The aim is to find the pressure at which Ba2Hf2SO5 (Pmmm) has a lattice parameter c of 8.24 Å, to within 0.01 Å. Each run uses PET-OMat-S in UPET 0.3.1. The accessible settings are limited to 0, 3, 6, 9 and 12 GPa.

Run one is made at 0 GPa and gives 8.39 Å. The value so far is too high. Since pressure usually shortens the lattice parameters, the next setting is 6 GPa. It gives 8.29 Å. A linear estimate from the last two results puts the target near 9.0 GPa. The closest setting available, 9 GPa, gives 8.24 Å. The target was 8.24 Å. This result is within the tolerance, so no further run is needed.

Below, the same runs appear in tabular form, earliest first.

| pressure (GPa) | c (Å) |
|---|---|
| 0 | 8.39 |
| 6 | 8.29 |
| 9 | 8.24 |